Target: a volume per atom of 11.95 Å³ for HfWO4 (Cmmm), within 0.01 Å³. The setting varied is strain along [001] under uniaxial stress, and each run is carried out with PET-MAD-S 1.6 in UPET. Runs are possible at -3, -2, -1 and 0 % and at no other setting.

At -3 %, the initial run yields 11.84 Å³. Because stretching a crystal usually gives it more volume and the current value is too low, the workflow selects -2 % as the next setting. It returns 11.88 Å³. The last two runs, joined by a straight line, point to about -0.3 %. Running at the nearest available setting, 0 %, gives 11.94 Å³. The result is close enough to 11.95 Å³, and the search stops here after three runs.